## Selection among crystals that contain nitrogen by density

Candidates: 15 crystals that contain nitrogen. The density of each is calculated in turn with vdW-DF-cx in SIESTA until one reaches 3.24 g/cm³ within 0.30 g/cm³.

The mean atomic mass of each candidate is already known and is listed below.

<table>
<tr><th>candidate</th><th>structure</th><th>mean atomic mass (u)</th></tr>
<tr><td>Ba3AsN</td><td>Pm-3m</td><td>100</td></tr>
<tr><td>NbAlBr2N2</td><td>Pm</td><td>51</td></tr>
<tr><td>VN</td><td>P4/nmm</td><td>32</td></tr>
<tr><td>TiTa2Nb2N5</td><td>R-3m</td><td>67</td></tr>
<tr><td>ZnSnN2</td><td>P-6m2</td><td>53</td></tr>
<tr><td>ZrHfTi2N2</td><td>Pm</td><td>66</td></tr>
<tr><td>TaCr5N6</td><td>P-6m2</td><td>44</td></tr>
<tr><td>Sr2HN</td><td>R-3m</td><td>48</td></tr>
<tr><td>Al3B5N8</td><td>Pmm2</td><td>15</td></tr>
<tr><td>AlB2N3</td><td>Fmm2</td><td>15</td></tr>
<tr><td>BN</td><td>wurtzite</td><td>12</td></tr>
<tr><td>Ca3BiN</td><td>Pm-3m</td><td>69</td></tr>
<tr><td>HfMoN2</td><td>P-6m2</td><td>76</td></tr>
<tr><td>Al3PN2</td><td>P3m1</td><td>23</td></tr>
<tr><td>TiPN3</td><td>Amm2</td><td>24</td></tr>
</table>

The choice of candidate follows a trend seen in earlier results for crystals that contain nitrogen. There, a higher mean atomic mass mostly comes with a higher density.

1. The first candidate is TaCr5N6, with a density of 8.58 g/cm³.
2. To bring the value down, a crystal with a lower mean atomic mass is taken: BN, at 12 u. Its result is 3.44 g/cm³.

The target of 3.24 g/cm³ is met by this crystal, and the search stops here.